**Finding the strain along [001] under uniaxial stress that gives Lu2S3 (Pnma) a chosen density**

The aim here is a density of 7.239 g/cm³ for Lu2S3 (Pnma), to within 0.006 g/cm³, by adjusting the strain along [001] under uniaxial stress. Each trial is a calculation with r2SCAN in VASP. Only the following settings can be computed: -2, -1, 0, +1 and +2 %.

A first calculation at 0 % yields 7.270 g/cm³.

With the current result too high, physics offers a clear hint: stretching a crystal usually lowers its density. Following that hint, the search moves to +1 %, which gives 7.235 g/cm³.

The target of 7.239 g/cm³ has now been reached closely enough, and the search finishes after two runs.